### Finding the pressure that gives SrS (rock salt) a chosen Young's modulus

For SrS (rock salt), I searched for the pressure that gives a Young's modulus of 94.0 GPa within 0.6 GPa, using calculations with PBEsol in VASP. I could only run the calculations at 0, 1, 2, 3 and 4 GPa.

I started at 0 GPa and got 85.4 GPa. The starting setting was already at the limit of the range, and the value was too low, so only one direction was left to search. The run with 2 GPa gave 92.6 GPa. The value was getting closer but had not reached the target yet. I therefore tried 3 GPa, a bit further on, which gave 95.8 GPa. Neither 2 GPa nor 3 GPa gives a result within the tolerance of the target, although the target of 94.0 GPa lies between their results and the two settings are neighbours. The best I could get was 92.6 GPa with 2 GPa. A straight line between the two results reaches the target at roughly 2.4 GPa.

The table below lists all of my runs in the order I made them.

<table>
<tr><th>pressure (GPa)</th><th>Young's modulus (GPa)</th></tr>
<tr><td>0</td><td>85.4</td></tr>
<tr><td>2</td><td>92.6</td></tr>
<tr><td>3</td><td>95.8</td></tr>
</table>